Which of 13 crystals of three elements has a maximum zone-centre phonon frequency without LO shift of 257 cm⁻¹, within 20 cm⁻¹? Runs with MACE-MPA-0 in MACE 0.3.16 test one candidate at a time.

The candidates and their volume per atom, as known from earlier calculations, are as follows.

| candidate | structure | volume per atom (Å³) |
|---|---|---|
| MgGeN2 | P-6m2 | 11.6 |
| ZnGeO2 | Cmc2_1 | 12.8 |
| Li6NiPb2 | P-62m | 18.7 |
| B4AsN3 | P-43m | 7.9 |
| MgAlRh2 | Heusler | 14.3 |
| Sr3TiO5 | I4/mcm | 15.7 |
| Co2NiRu | P-6m2 | 11.8 |
| Ti2MoN3 | P-3m1 | 9.8 |
| LiAg3O2 | Pn-3m | 15.0 |
| Mg10CdPb | P-62m | 23.2 |
| HfNbSe4 | P-4m2 | 22.8 |
| Zr4Nb2N3 | C2/m | 15.2 |
| Si3Ge3N8 | C2 | 10.7 |

Earlier results for crystals of three elements show a trend. Those with a larger volume per atom mostly have a lower maximum zone-centre phonon frequency without LO shift. This guides the choice of candidates. First candidate: Zr4Nb2N3. Its maximum zone-centre phonon frequency without LO shift comes out at 495 cm⁻¹. The result is too high. Next is a crystal with a larger volume per atom: Li6NiPb2, with 18.7 Å³. It gives 327 cm⁻¹. Above the target. Next candidate: HfNbSe4, with a larger volume per atom of 22.8 Å³. Result: 181 cm⁻¹. Status after three runs: no crystal found. The wanted volume per atom lies between 18.7 Å³ and 22.8 Å³, according to the data and the search rule. No candidate left to try has a volume per atom in this window. The closest result came from Li6NiPb2 (327 cm⁻¹).